Using PBE in GPAW, we calculated the electron affinity of one candidate at a time, looking among 12 films that contain phosphorus for a value of 3.55 eV within 0.08 eV. The mean nearest-neighbour distance of each candidate was already known from earlier calculations and is listed below.

```
candidate       crystal structure    film  mean nearest-neighbour distance (Å)
Ga2AsP(11-20)                 R3m   9.8 Å                               2.4083
AlInP2(11-20)                 R3m  10.1 Å                               2.4106
Pb2PF(11-20)                 R-3m   8.3 Å                               2.5122
Al2In2BP5(010)                 Cm   5.8 Å                               2.2362
Al2PN(11-20)                  R3m   3.5 Å                               1.9385
Al2InP3(11-20)               P3m1   4.0 Å                               2.3458
B6P(0001)                    R-3m   7.9 Å                               1.7306
YPbPS(110)                 P4/mmm   5.8 Å                               2.7448
GaAlP2(11-20)                P3m1   7.7 Å                               2.3491
BaZnPF(100)                P4/nmm   4.2 Å                               2.4775
ZnSiAsP(11-20)                R3m   5.8 Å                               2.3204
In5AsP4(100)                 Imm2   4.2 Å                               2.5225
```

Among films that contain phosphorus, earlier results showed that the electron affinity was mostly smaller where the mean nearest-neighbour distance was larger. The search followed this trend.

Starting with AlInP2(11-20), we found an electron affinity of 4.31 eV. The last value exceeded the target, so YPbPS(110), with its larger mean nearest-neighbour distance of 2.7448 Å, was calculated next, giving 2.88 eV. Treating the last two results as lying on a straight line suggested a mean nearest-neighbour distance of about 2.5882 Å, so In5AsP4(100), with 2.5225 Å, was calculated next, yielding 3.56 eV. The value was close enough to 3.55 eV, and the search stopped with this crystal.